At which biaxial strain in the (0001) plane does the band gap of ZnCdO2 (P3m1) reach 0.571 eV, within 0.004 eV? Calculations with LAK in VASP 6.6.1 answer this. A word on the structures: they were relaxed with PBEsol before the calculations reported here. For this question the available settings are -2.4, -1.2, 0, +1.2 and +2.4 %, and the answer must be drawn from among them.

At 0 %, the starting point, the result is 0.598 eV.

Since the value is too high and a single run gives no direction, a further run follows at +1.2 %. It gives 0.617 eV.

By a linear estimate from the two latest runs the target lies at about -1.7 %, so the next run is made at -1.2 %, the nearest setting available. It gives 0.573 eV.

The target of 0.571 eV is thus met within the tolerance, and the search ends.